**Selection from crystals of three elements by effective hole mass**

Among 14 crystals of three elements, a crystal with an effective hole mass of 0.69 mₑ, within 0.04 mₑ, was sought. The effective hole mass was calculated for one candidate at a time with LDA in GPAW 26.7.0. The structures used in these calculations had previously been relaxed with r2SCAN+D3(BJ). The table below lists the minimum direct gap of each candidate as known from earlier calculations.

| candidate | structure | minimum direct gap (eV) |
|---|---|---|
| Mo4Se5S3 | Cm | 1.391 |
| In4Se3S | C2/m | 0.328 |
| ZnSn3O4 | Pmm2 | 1.708 |
| Ga2SeS | C2/m | 0.989 |
| Sn2Se3S | P-3m1 | 0.859 |
| SbSBr | Pnma | 1.666 |
| Hf3SeS5 | R3 | 1.308 |
| Ga3InSe4 | P3m1 | 0.478 |
| H5C9Cl | P-1 | 1.134 |
| Sb4Se3S3 | Pm | 0.906 |
| Sn5Se7S3 | P3m1 | 0.850 |
| Sn3Se2S4 | C2/m | 0.958 |
| Ga4Se3S | Cm | 0.917 |
| ZrSeS | C2/m | 0.607 |

For crystals of three elements, earlier results indicate that the effective hole mass tends to be larger when the minimum direct gap is larger. This was used to select the next candidate. Starting with SbSBr, the effective hole mass comes out as 0.77 mₑ. Since the value exceeds the target, Mo4Se5S3 was taken next because of its smaller minimum direct gap of 1.391 eV. The result is 0.90 mₑ. Against the rule of thumb, Mo4Se5S3 lies further from the target. Other factors than the minimum direct gap evidently matter. The search continues. Since the value exceeds the target, Hf3SeS5 was taken next because of its smaller minimum direct gap of 1.308 eV. The result is 0.72 mₑ. This crystal meets the criterion, and the search stops here.